We are looking for a mean nearest-neighbour distance of 2.11 Å, within 0.04 Å, among 10 crystals that contain rubidium. The mean nearest-neighbour distance is calculated for one crystal at a time, with MACE-MPA-0 in MACE.

For every candidate the mean atomic mass is already known. Here it is:

```
candidate,structure,mean atomic mass (u)
RbAsO3,cubic perovskite,42
RbLaPdO3,Imm2,63
RbScTi2O6,I-42m,32
RbInSe,Cmcm,93
CsRbHgPdI6,I-4m2,129
Rb2KScH6,Fm-3m,26
RbGdSe2,R-3m,100
Rb3PtO2,P4_2/mnm,81
Rb2PdCl4,P4/mmm,60
Rb2ScTa2O8,P4/mmm,54
```

To choose the next candidate, we use a trend from earlier results for crystals that contain rubidium: where the mean atomic mass is higher, the mean nearest-neighbour distance is mostly larger too. Our first calculation is for RbLaPdO3, and it gives a mean nearest-neighbour distance of 2.20 Å. That's above the target. Next is Rb2ScTa2O8, whose mean atomic mass is lower at 54 u, and it gives 2.25 Å. Contrary to what we expected, Rb2ScTa2O8 is further from the target. Clearly, more than the mean atomic mass matters. Since the result exceeds the target, the next candidate has a lower mean atomic mass. This is RbAsO3 (42 u), which gives 2.13 Å. That matches the target of 2.11 Å, so the search ends with this crystal.